**On the biaxial strain in the (0001) plane required for a prescribed in-plane stress of Si3Ge3N8 (P-6)**

At which biaxial strain in the (0001) plane does the in-plane stress of Si3Ge3N8 (P-6) attain 3.9 GPa, within a tolerance of 0.7 GPa? This question is addressed by PBE calculations in VASP. The set of settings at which runs were possible comprises -1.5, -0.75, +0.75 and +1.5 % and no others.

The first run, at -1.5 %, gives -7.0 GPa.

The value obtained so far is too low. Since more stretching needs more tensile stress, the next run used -0.75 %, which gave -3.5 GPa.

From a linear estimate through the last two points, the target is expected near +0.84 %. We therefore run at +0.75 %, the closest available setting, and obtain 3.4 GPa.

With this result inside the tolerance, the search is complete after three runs in total.